This section looks for a crystal among 9 crystals of space group Pm that contain germanium whose Debye temperature is 294 K, within 30 K. Candidates are calculated one after another with PET-OMAD-S in UPET. Listed below is the volume per atom of the candidates, as found in earlier calculations.

```
candidate,volume per atom (Å³)
Hf2GeN4,14.7
Si8GeC7,11.4
ZrPt3Si3Ge,15.7
Si7GeC8,10.5
Zr3HfSi3Ge,17.4
Ti4Ge3C,16.5
Zr3Si2GeN8,13.5
Ge6Te2Se3S,22.9
ZrTiSiGe,16.4
```

Earlier results for crystals of space group Pm that contain germanium show that those with a larger volume per atom mostly have a lower Debye temperature. This guides the choice of candidates.

First in line is Zr3Si2GeN8, with a Debye temperature of 392 K.

That is too high, so a crystal with a larger volume per atom comes next: Hf2GeN4, with 14.7 Å³. It gives 265 K.

The search ends here, since this crystal meets the target of 294 K.